Among 11 crystals with the zinc-blende structure, the one with a band gap of 2.406 eV, within 0.100 eV, is sought. The band gap is calculated for one candidate at a time with B3LYP in PySCF 2.15.1. The structures used here were obtained from a previous relaxation with PBEsol. The mean atomic mass of each candidate is already known and is listed in the following table.

| candidate | mean atomic mass (u) |
|---|---|
| ZnTe | 96.49 |
| InSb | 118.29 |
| AgCl | 71.66 |
| GaN | 41.87 |
| CuBr | 71.72 |
| BSb | 66.28 |
| HgSe | 139.78 |
| GaSb | 95.74 |
| HgTe | 164.09 |
| CuCl | 49.50 |
| AlSb | 74.37 |

In earlier results for crystals with the zinc-blende structure, the mean atomic mass and the band gap mostly change in opposite directions. This relation, limited to crystals with the zinc-blende structure, served as a guide in the search. The calculation for HgTe, chosen as the first candidate, gives 0.000 eV. As the value falls short of the target, a candidate with a lower mean atomic mass is chosen, namely GaSb (95.74 u), which yields 0.990 eV. A crystal with a lower mean atomic mass is required because the result lies below the target. CuCl, with a mean atomic mass of 49.50 u, is calculated next and gives 2.346 eV. This crystal is thus the one sought, and no further candidates were calculated. In total, three runs were made.